## Crystals of space group I-4 screened for transverse speed of sound

I used PET-OMAD-S in UPET to find which of 9 crystals of space group I-4 reaches a transverse speed of sound of 1.480 km/s. The tolerance was 0.090 km/s, and each run covered one candidate.

Earlier calculations give the volume per atom of each candidate. Here they are:

| candidate | volume per atom (Å³) |
|---|---|
| ZnHgSiSe4 | 24.098 |
| Si9C | 17.525 |
| NaGaSnS4 | 25.651 |
| ZrSnSe4 | 30.303 |
| BPS4 | 18.625 |
| GaInCu2Te4 | 28.329 |
| ZrZnCu2Se4 | 22.476 |
| GeSnSe4 | 28.087 |
| CdSO4 | 17.823 |

I went by a trend seen in earlier results for crystals of space group I-4. Those with a larger volume per atom mostly have a lower transverse speed of sound.

The search began with ZrZnCu2Se4. That gives 1.644 km/s.

The result is above the target. I moved to a crystal with a larger volume per atom, ZnHgSiSe4 with 24.098 Å³. It comes out at 1.835 km/s.

With ZnHgSiSe4, the rule of thumb failed. Other factors besides volume per atom matter here. Since the value is too high, the next candidate has a larger volume per atom: GeSnSe4, with 28.087 Å³. Result: 1.351 km/s.

The result is below the target. I moved to a crystal with a smaller volume per atom, NaGaSnS4 with 25.651 Å³. It comes out at 1.532 km/s.

This is the one. The search among the crystals stops here.